**Screening crystals with the cubic perovskite structure for a target Debye temperature**

Here the question is which crystal among 12 crystals with the cubic perovskite structure reaches a Debye temperature of 295 K, within 20 K. We calculate the Debye temperature candidate by candidate with PET-OMat-S in UPET 0.3.1.

Before starting, we gather the volume per atom of each candidate from earlier calculations in the following table.

```
candidate  volume per atom (Å³)
CsPbCl3                    37.7
TiBiO3                     12.5
RbSnBr3                    40.6
LiTaO3                     12.4
SrTiO3                     12.3
CsPbI3                     52.3
YCoO3                      10.3
CsCdBr3                    35.5
KPdF3                      15.9
KCuH3                      10.3
SmAgO3                     13.3
CsPbBr3                    43.3
```

We can guide the search with a trend seen in earlier results for crystals with the cubic perovskite structure: where the volume per atom is larger, the Debye temperature is mostly lower.

1. The first candidate is CsPbBr3, and the calculation gives 127 K.
2. Too low. A crystal with a smaller volume per atom should bring us closer, so we try CsCdBr3 with 35.5 Å³, which gives 161 K.
3. Since we are below the target, the next candidate should have a smaller volume per atom. We choose KPdF3, whose volume per atom is 15.9 Å³, and get 301 K.

This is the crystal we wanted, found after three runs.